This page records a search for the biaxial strain in the (001) plane that gives Ta6SiGe (Pm-3) a strain normal to the plane of 1.584 %, within 0.100 %. All runs were made with PBEsol in VASP 6.6.1. No settings other than -2, -1, +1 and +2 % are accessible for the runs.

The search is started at +2 %, where −1.308 % results.
It is known that a crystal that is stretched in a plane usually gets thinner across it. With the current value too low, the search was therefore moved to +1 %, which gave −0.690 %.
From a straight line through the last two results, the target is expected near −2.7 %. The run is made at −2 % and gives 1.558 %.
With 1.558 % at −2 %, the target is reached. The search took three runs.